## Determination of the share of Sc replaced by Mg at which ScAg (CsCl type) attains a given density

At what share of Sc replaced by Mg does the density of ScAg (CsCl type) come to 6.14 g/cm³? A result within 0.02 g/cm³ is accepted, and each run is made with PBE in VASP. It is assumed that runs are possible at 0, 25, 50, 75 and 100 % and at no other settings.

A starting value of 5.93 g/cm³ is obtained at 100 %.

The first run was made at the extreme setting, and the value obtained is too low. Only settings on one side remain, so 75 % is taken next. It gives 5.95 g/cm³.

The target has been approached but not reached. Continuing in the same direction, 50 % is chosen, and 6.04 g/cm³ is obtained.

A straight-line estimate from the last two runs gives approximately 22 %. The nearest possible setting, 25 %, is taken, and a value of 6.14 g/cm³ results.

The required value, 6.14 g/cm³, is reproduced within the tolerance, and the search is concluded.